### Matching a wanted gap between filled and empty levels within a set of point defects in crystals that contain zinc

The target is a gap between filled and empty levels of 2.70 eV, within 0.10 eV. There are 9 point defects in crystals that contain zinc to choose from. Each is calculated in turn with r2SCAN0 in the unnamed code.

Earlier calculations give the distance to the site's neighbours of each candidate. The table lists these values.

```
candidate   crystal structure                      defect  mean distance to neighbours (Å)
Cu2ZnSnS4                 I-4  Ru-doped, cell of 40 atoms                           2.3393
ZnGeAs2                 I-42d  Pb-doped, cell of 40 atoms                           2.6418
InGaZnO4                  R3m  Cr-doped, cell of 28 atoms                           2.0369
ZnTe                   P6_422  Hg-doped, cell of 24 atoms                           2.8218
ZnGa2O4                spinel  Cd-doped, cell of 56 atoms                           2.0986
ZnS                    P6_3mc  Hg-doped, cell of 32 atoms                           2.4966
ZnCu2SiTe4              I-42m  Hg-doped, cell of 32 atoms                           2.7984
ZnSnO3                    R-3  Se-doped, cell of 40 atoms                           2.4691
ZnCdSi2As4                I-4  Hg-doped, cell of 64 atoms                           2.6160
```

Earlier results for point defects in crystals that contain zinc show a trend. Those with a larger distance to the site's neighbours mostly have a smaller gap between filled and empty levels. We use this to guide the choice.

The first candidate is Hg-doped ZnTe. Its gap between filled and empty levels comes out at 2.09 eV. Too low. A crystal with a smaller distance to the site's neighbours is next. Pb-doped ZnGeAs2 has 2.6418 Å and gives 1.81 eV. Pb-doped ZnGeAs2 does not follow the rule of thumb. Its result lies further from the target, which shows that the distance to the site's neighbours is not all that counts. The search continues. Since the value is too low, we move to a smaller distance to the site's neighbours. The candidate is Se-doped ZnSnO3 (2.4691 Å), which gives 2.69 eV. This crystal meets the target. The search took three runs.